To find out which biaxial strain in the (001) plane brought the density of TiWO4 (I-4m2) to 7.166 g/cm³ (within 0.020 g/cm³), I did a series of calculations in VASP with PBEsol+U. The calculations could only be run at -2, -1, 0, +1 and +2 %.

The first run, at 0 %, gave 7.407 g/cm³. Since stretching a crystal usually lowers its density and the current value was too high, the next run went to +2 %. That run gave 7.175 g/cm³. That was within the tolerance of the target, so the search stopped there.